The density of Mg3SbP (P3m1) as a function of pressure

For Mg3SbP (P3m1), we seek the pressure at which the density equals 3.51 g/cm³ within 0.02 g/cm³, using PET-MAD-S 1.6+D3(BJ) calculations in UPET 0.3.1. For reference, the available settings are 0, 2, 4 and 6 GPa, and no others.

At 4 GPa, the first calculation yields 3.61 g/cm³. It is known that pressure raises the density. With the current value too high, the next setting to try is 0 GPa, which yields 3.38 g/cm³. A straight line through the last two runs reaches the target at about 2.3 GPa. The nearest available setting is 2 GPa, which gives 3.50 g/cm³. This falls within the tolerance, so the search is complete.

The table below lists every run described above, in the order in which they were made.

```
pressure (GPa)	density (g/cm³)
4	3.61
0	3.38
2	3.50
```